The goal is an in-plane stress of -4.618 GPa for BAs (P6_3/mmc), within 0.500 GPa. The setting varied is the biaxial strain in the (0001) plane. Calculations use LDA in CP2K 2026.2. Runs are possible only at the following settings: -1, -0.5, +0.5 and +1 %.

The starting setting is -0.5 %. The calculated value there is -2.362 GPa. The value so far is too high. Since more stretching needs more tensile stress, the next setting is taken from the side this points to. That setting is -1 %. It gives -4.853 GPa.

This value lies within the tolerance. The search is complete after two runs. Interpolation gives about -0.953 % as the setting for exactly -4.618 GPa.